We ask at which share of Cd replaced by In the distance to the site's neighbours of SrCd (CsCl type) reaches 3.5290 Å, within 0.0050 Å, and answer with RPBE calculations in SIESTA. Runs are available at 0, 6.25, 12.5 and 25 % and at no other setting.

The first run, at 0 %, gives 3.5067 Å.

With the first run at an end setting already too low, the search continues in the one direction left open. It tries 12.5 % and obtains 3.5204 Å.

From the last two runs, a linear estimate puts the target at about 20.3 %. The run at 25 %, the nearest available setting, returns 3.5434 Å.

The search ends without a suitable setting. The target of 3.5290 Å lies between the results for 12.5 % and 25 %, which are neighbours, but neither falls within the tolerance. The closest is 12.5 %, with 3.5204 Å, and a straight line between the two results reaches the target at about 17.2 %.